This memo tracks a search: for Al3As2P (Imm2), what strain along [100] under uniaxial stress brings the volume per atom to 22.485 Å³ within 0.020 Å³? Each run uses PET-OMat-S in UPET. The choice is restricted to the settings we can actually run, which are -1, 0, +1 and +2 %.

First up is 0 %, giving 22.601 Å³. So far the result is too high. We know that stretching a crystal usually gives it more volume, so that points to -1 % as the next setting. It gives 22.488 Å³. The search ends here, since this is within the tolerance. Total: two runs.